We look for the biaxial strain in the (11-20) plane that brings the maximum zone-centre phonon frequency without LO shift of AlInP2 (P3m1) to 397.4 cm⁻¹, allowing a deviation of 2.0 cm⁻¹. Each run uses PBEsol in VASP 6.6.1. We are restricted to runs at -2, -1, 0, +1 and +2 %.

We start at 0 %. The result is 410.4 cm⁻¹. The value lies above the target, but from one run we cannot tell which way to move. A run at −2 % gives 428.1 cm⁻¹. A straight line through the last two runs reaches the target at about +1.5 %. The nearest available setting is +1 %, which gives 401.2 cm⁻¹. The last step went the right way but not far enough, so the next run is at +2 %, further on. It gives 392.1 cm⁻¹. Since +1 % and +2 % are neighbouring settings whose results enclose the target of 397.4 cm⁻¹, and neither result falls within the tolerance, no available setting meets the target. We report +1 %, which comes closest with 401.2 cm⁻¹. A straight line between the two results puts the target at about +1.4 %.